From a set of 10 crystals of space group I-4m2 that contain oxygen, a crystal with a band gap of 1.35 eV, within 0.06 eV, is to be found by successive PBE calculations with the unnamed plane-wave code.

Values of the volume per atom from earlier calculations are given below for all candidates.

| candidate | volume per atom (Å³) |
|---|---|
| Bi2Te2O | 39.5 |
| Zn3S2O | 17.2 |
| MgZn2O3 | 12.3 |
| La2NbO5 | 14.3 |
| La2O3 | 17.2 |
| Mg2ZnO3 | 12.3 |
| Zn2Cd3O5 | 14.9 |
| NiGe3O4 | 22.5 |
| Zn5S3O2 | 16.6 |
| TaNbO | 17.8 |

In previous results for crystals of space group I-4m2 that contain oxygen, the volume per atom and the band gap tend to move in opposite directions, so a larger volume per atom is taken to indicate a smaller band gap when candidates are selected.

1. A value of 0.00 eV is obtained for La2NbO5, the first candidate.
2. The result lies below the target, and the next candidate is therefore MgZn2O3, whose volume per atom is smaller at 12.3 Å³. A value of 1.39 eV is obtained.

With this value, the target of 1.35 eV is reached, and this crystal was taken as the answer after two runs.